### Tuning the ionisation energy of Ge2SeS (single layer) through the biaxial strain in its plane

We look for the biaxial strain in its plane that brings the ionisation energy of Ge2SeS (single layer) to 4.077 eV (tolerance 0.030 eV), calculating with PBEsol in VASP 6.6.1. Calculations can be done at -2, -1, 0, +1 and +2 % and at no other setting.

We start at 0 % and get 4.406 eV. That is too high. One run alone does not tell which way to go, so the next is at -2 %. It gives 4.059 eV. Close enough to the target of 4.077 eV. The search ends after two runs. An interpolation between the runs suggests that 4.077 eV is hit exactly at about -1.90 %.